To find the pressure at which LiAlSi (half-Heusler) has a change in volume per atom of -9.1 % (within 0.4 %), I did a series of PBEsol runs with SIESTA. The set-up only allows runs at 2.5, 5, 7.5 and 10 GPa, so I can't check any intermediate values.

To begin with I did a run at 2.5 GPa and got -3.5 %. The first run used a setting at one end of the range, and its result was too high. That leaves only the settings on one side, so I tried 5 GPa next, which gave -6.5 %. A linear estimate from the last two points puts the target at roughly 7.2 GPa, so the next run was at 7.5 GPa, the closest available setting, giving -9.0 %. That falls within the tolerance, so no further runs were needed.